**Targeting a specified volume per atom in TaNbO5 (Pm) through control of pressure**

The aim is to find the pressure at which the volume per atom of TaNbO5 (Pm) reaches 11.6 Å³, within 0.1 Å³. This is determined by a series of LDA calculations in VASP. Within this study, a crystal can be evaluated at 0, 4, 8 and 12 GPa only.

The search begins at 0 GPa, where the result is 13.5 Å³. The result up to this point is too high. Given that pressure lowers the volume per atom, the setting 8 GPa is examined next. It gives 12.1 Å³. A linear estimate from the last two runs places the target near 10.9 GPa. The closest setting available is 12 GPa, which yields 11.6 Å³. This agrees with the target of 11.6 Å³ within the tolerance, and the search ends after three runs.